Setting the mean nearest-neighbour distance of Si2GeSnO8 (P3) by varying the pressure

At what pressure does the mean nearest-neighbour distance of Si2GeSnO8 (P3) reach 1.671 Å, to within 0.001 Å? We answer this with r2SCAN calculations in VASP 6.6.1. Calculations are available only at 0, 2, 4, 6 and 8 GPa, so the answer has to be one of these settings.

The search opens with a run at 0 GPa, which gives 1.676 Å. 4 GPa is the next choice: the value is too high, and pressure usually brings the atoms closer together. It yields 1.667 Å. Fitting a straight line to the last two runs puts the target at about 2.2 GPa. We take 2 GPa, as close as we can get, and find 1.671 Å. This lies within the tolerance, so 1.671 Å counts as reached after three runs in total.